Search over the share of Cd replaced by Mg for a desired mean nearest-neighbour distance of ZnCdO2 (P-4m2)

The target is a mean nearest-neighbour distance of 2.0320 Å for ZnCdO2 (P-4m2), to within 0.0040 Å. Runs with PBE in GPAW at different values of the share of Cd replaced by Mg are used to locate it. We were able to run the calculations at 0, 33.3, 66.7 and 100 %, and at no other settings.

At 0 %, the starting point, the result is 2.0629 Å. Since the value from the first run is too high and that run already used the end of the range, every remaining candidate lies on one side. The next candidate, 33.3 %, gives 2.0322 Å. Since this matches the target of 2.0320 Å within the tolerance, no further runs are needed.